The question is which of 14 crystals of space group Cm that contain carbon has a mean nearest-neighbour distance of 2.3482 Å, within 0.0200 Å. The mean nearest-neighbour distance is calculated for one candidate at a time with PET-OMat-S in UPET 0.3.1. Known in advance, the mean atomic mass of the candidates is shown below.

```
candidate      mean atomic mass (u)
Hf2SiC3                        70.2
Ta2VW3C6                       86.4
TaNbCN                         75.0
Ta2NbWMo2C3N3                  75.7
SiSn2C3                        50.3
Si8GeSn6C                      63.8
Nb3WC2                         81.1
WMo2C3                         68.6
Si3Ge2C                        40.3
GeSnC3                         45.5
SiGe3C                         51.6
HfTaSi8C10                     35.2
GePb6C5                       114.7
Zr7HfC3N5                      57.7
```

Guiding the choice is a trend seen in earlier results for crystals of space group Cm that contain carbon, where a higher mean atomic mass mostly goes with a larger mean nearest-neighbour distance.

For HfTaSi8C10, the first candidate, the mean nearest-neighbour distance comes out as 1.9153 Å. The value lies below the target, so the search turns to a higher mean atomic mass and takes Nb3WC2, at 81.1 u. This gives 2.1665 Å. The last two results, joined by a straight line, point to a mean atomic mass near 114.3 u. Next is GePb6C5, whose mean atomic mass of 114.7 u is closest, and it gives 2.3585 Å. That value lies close enough to 2.3482 Å, and this crystal ends the search after three runs.